Which strain along [100] under uniaxial stress gives SrPb (Cmcm) a density of 6.62 g/cm³, within 0.01 g/cm³? Each run is a MACE-MPA-0 calculation in MACE. The available settings are -1, 0, +1 and +2 %, and no runs can be made at other values.

Initial setting 0 % gives 6.58 g/cm³.

The last result is too low, and stretching a crystal usually lowers its density. The next run therefore uses -1 % and gives 6.62 g/cm³. This is within the tolerance, so the search ends.